The search concerned YCu (CsCl type): at which share of Y replaced by Sc would its volume per atom be 20.053 Å³, within 0.200 Å³? It was carried out with PBE in the unnamed plane-wave code. Calculations could be performed at 0, 25, 50, 75 and 100 %, and at these settings alone.

At 100 %, the first calculation yielded 17.300 Å³.

A value that was too low came from the first run, which had used the outermost setting. This left settings on a single side, and the run with 50 % that came next gave 19.234 Å³.

A straight line through the two most recent runs met the target at roughly 29 %. Since 25 % was the nearest available setting, it was taken next. It gave 20.182 Å³.

The run at 25 %, with 20.182 Å³, met the target. In all, three runs had been made.